The formation energy of crystals that contain aluminium and a search for a target value

Our candidates are 9 crystals that contain aluminium. The goal is a formation energy of −0.65 eV/atom, within 0.10 eV/atom. Each calculation uses PBE in Quantum ESPRESSO 7.5 and covers one crystal. We already know the mean nearest-neighbour distance of each candidate from earlier calculations:

```
candidate             mean nearest-neighbour distance (Å)
Al7Pt3WMo (P312)                                    2.692
Sc3AlInN5 (Cm)                                      2.147
Al2BiAs (R3m)                                       2.565
AlSbAsP (R3m)                                       2.529
LaAl2BiO6 (P4_2/mcm)                                2.039
YAlGa2N4 (Pm)                                       1.962
YAl2GaO6 (R3)                                       1.947
AlGa2In3Sb6 (P31m)                                  2.741
Ti6CrAlC4 (P-6m2)                                   2.227
```

We can lean on earlier results for crystals that contain aluminium. In those, crystals with a larger mean nearest-neighbour distance mostly had a higher formation energy. The choice follows this trend. We begin with AlSbAsP and get −0.09 eV/atom. That is too high. So next we pick a crystal with a smaller mean nearest-neighbour distance: Sc3AlInN5, at 2.147 Å. It gives −1.25 eV/atom. The result is too low. We move to a larger mean nearest-neighbour distance and take Ti6CrAlC4 (2.227 Å). It gives −0.66 eV/atom. This is the crystal we were looking for.